Which of the crystals of space group R-3m that contain sulfur meets a target basal-plane thermal expansion coefficient at 300 K

Among 10 crystals of space group R-3m that contain sulfur, which one reaches a basal-plane thermal expansion coefficient at 300 K of 11.0 ×10⁻⁶/K, within 0.2 ×10⁻⁶/K? Calculations with PBEsol in Quantum ESPRESSO go through them one at a time. Here is the Debye temperature for each candidate, taken from earlier calculations.

| candidate | elastic Debye temperature (K) |
|---|---|
| RbLaS2 | 256 |
| LiYS2 | 380 |
| PbSnS2 | 258 |
| InTlS2 | 225 |
| RbYS2 | 308 |
| CsLaS2 | 233 |
| NaInS2 | 332 |
| NaYS2 | 365 |
| YTlS2 | 252 |
| KYS2 | 347 |

Earlier results for crystals of space group R-3m that contain sulfur show that those with a higher Debye temperature mostly have a larger basal-plane thermal expansion coefficient at 300 K, which helps guide the choice.

First up is KYS2, which gives 11.9 ×10⁻⁶/K. Above target. Next is NaInS2, chosen for its lower Debye temperature (332 K), and it gives 14.6 ×10⁻⁶/K. The result for NaInS2 moved away from the target, against the rule of thumb, so Debye temperature is not all that counts. The search goes on. To bring the value down, a crystal with a lower Debye temperature is taken: PbSnS2, at 258 K. Its result is 22.4 ×10⁻⁶/K. Here the rule of thumb fails: PbSnS2 lands further from the target. Debye temperature is clearly only part of the picture. The search continues. As the value is above the target, InTlS2 is chosen next for its lower Debye temperature of 225 K. It yields 9.5 ×10⁻⁶/K. Joining the last two results with a straight line suggests a Debye temperature near 229 K. Among those left, CsLaS2 is nearest with 233 K. It comes out at 10.9 ×10⁻⁶/K. That matches 11.0 ×10⁻⁶/K closely enough, so this crystal is the one.